We seek the biaxial strain in the (0001) plane at which the density of states near the Fermi level of CuSe (P6_3/mmc) equals 0.362 states/eV per atom to within 0.004 states/eV per atom. The calculations use LDA as implemented in VASP. Runs are limited to -2.4, -1.2, 0, +1.2 and +2.4 %, and no intermediate settings are available.

A first calculation is made at 0 % and gives 0.310 states/eV per atom. This is too low, and a single run does not show which way to go, so a second run is made at +1.2 %. It gives 0.335 states/eV per atom. Drawing a straight line through the two most recent points gives about +2.5 % for the target. The closest setting we can use is +2.4 %, and it yields 0.361 states/eV per atom. With this, the target of 0.362 states/eV per atom is met within the tolerance, and the search stops here.